This section finds the biaxial strain in the (110) plane that gives ZrHf3O8 (P-4m2) a volume per atom of 10.698 Å³, within 0.030 Å³. All runs used PBEsol as implemented in VASP 6.6.1. Only -3, -2, -1 and 0 % are available as settings for the runs.

We started at 0 %. This gives 10.866 Å³. It is known that stretching a crystal usually gives it more volume. The result so far was too high, so the next setting was -1 %. This gave 10.693 Å³. This is within the tolerance, and the search ends. An interpolation between the runs places exactly 10.698 Å³ at about -0.97 %.